At which biaxial strain in the (010) plane does Co2Ge (Pnma) have a density of 9.259 g/cm³, within 0.020 g/cm³? Calculations with PBEsol in GPAW 26.7.0 provide the answer. The calculations can only be run at the following settings: -2, -1, 0, +1 and +2 %.

A first calculation at -1 % yields 9.543 g/cm³. Our current result is too high. We know from physics that stretching a crystal usually lowers its density. This points to 0 % as the next setting, and the calculation gives 9.443 g/cm³. A straight line through the last two runs reaches the target at about +1.8 %. The nearest setting available is +2 %, which gives 9.246 g/cm³. With this value inside the tolerance, the search is complete after three runs.